Among 14 films with (11-20) faces, one is sought whose electron affinity equals 4.638 eV to within 0.100 eV. Candidates are calculated in turn with PBE, using VASP 6.6.1.

The band gap of each candidate, known from earlier calculations, is listed in the table below.

```
candidate           crystal structure                   film  band gap (eV)
CsSbF6(11-20)                     R-3                  4.1 Å            5.3
NaBiF4(11-20)                    R-3m                  6.2 Å            3.8
Al2CS(11-20)                      R3m                  3.5 Å            1.9
Ga2CS(11-20)                      R3m                  5.3 Å            0.5
LaLu2YO6(11-20)                     –  8 Å, Y at the surface            2.6
In2Te3(11-20)                    R-3m                  4.3 Å            1.1
MgCdS2(11-20)                    R-3m                  3.8 Å            1.6
InCuSeS(11-20)                   P3m1                  8.0 Å            0.3
NaYO2(11-20)                     R-3m                  6.8 Å            2.6
Cd3Te2Se(11-20)                  P3m1                  9.2 Å            1.3
Al3In2As3P2(11-20)                R3m                  4.1 Å            1.9
Zn5Se4S(11-20)                    R3m                  4.0 Å            2.5
CaCuP(11-20)                 P6_3/mmc                  4.0 Å            0.9
LiInTe2(11-20)                   P3m1                  9.2 Å            1.1
```

The choice follows a trend seen in earlier results for films with (11-20) faces, in which a larger band gap mostly goes with a smaller electron affinity. The first calculation concerns Ga2CS(11-20), and the result is 4.418 eV. A smaller band gap is called for, as the last value was too low. For InCuSeS(11-20), with a band gap of 0.3 eV, the calculation gives 4.650 eV. This crystal therefore meets the requirement, and the search ends.